The question here is the biaxial strain in the (001) plane at which the mean nearest-neighbour distance of InP (zinc blende) comes to 2.532 Å, within 0.001 Å. It is answered by calculations with Vashishta in LAMMPS. Calculations can be done at -2, -1, 0, +1 and +2 % and at no other setting.

A first calculation at −1 % yields 2.534 Å.

It is known that stretching a crystal usually moves its atoms apart. With the current value too high, the search continues at −2 %, which yields 2.527 Å. The search ends without a setting within the tolerance. Between −2 % and −1 %, which are adjacent, the result crosses 2.532 Å, and −1 % comes closest with 2.534 Å. Interpolating linearly between them gives roughly −1.3 %.